Among 11 crystals that contain copper, I searched for one whose transverse speed of sound equals 2.16 km/s to within 0.03 km/s, using PET-OMAD-S calculations in UPET, one candidate at a time. I used the already known mean atomic masses of the candidates, collected in the following table.

| candidate | structure | mean atomic mass (u) |
|---|---|---|
| Cu2AgRu | P3m1 | 84.0 |
| Al2NiCu | Heusler | 44.1 |
| Cu6AuPt | Fm-3m | 96.7 |
| AlCuAg | Imma | 66.1 |
| NiCuSb2 | P-3m1 | 91.4 |
| CuPtMo6 | Pm-3 | 104.3 |
| Zn3Cu5Au4 | P321 | 108.5 |
| GaCu6Ge | Pmm2 | 65.5 |
| Ga4Cu2P2SeS3 | C2 | 53.6 |
| Cu3Pd | Cu3Au type | 74.3 |
| Al8CuRuMo2 | Pmm2 | 47.7 |

I picked the next candidate using a trend seen in earlier results for crystals that contain copper, where those with a higher mean atomic mass mostly have a lower transverse speed of sound.

The transverse speed of sound of Al2NiCu, the first candidate, is 2.78 km/s. Because this is too high, I picked Cu3Pd next, with a higher mean atomic mass (74.3 u). The calculation yields 2.35 km/s. The last two results, joined by a straight line, point to a mean atomic mass of about 87.6 u. Among those left, Cu2AgRu is closest, at 84.0 u. It yields 2.22 km/s. A linear estimate from the last two points gives a mean atomic mass of about 88.5 u, so I chose NiCuSb2, whose mean atomic mass of 91.4 u is the nearest among the remaining candidates. This gives 2.18 km/s. This crystal is therefore the one I was looking for.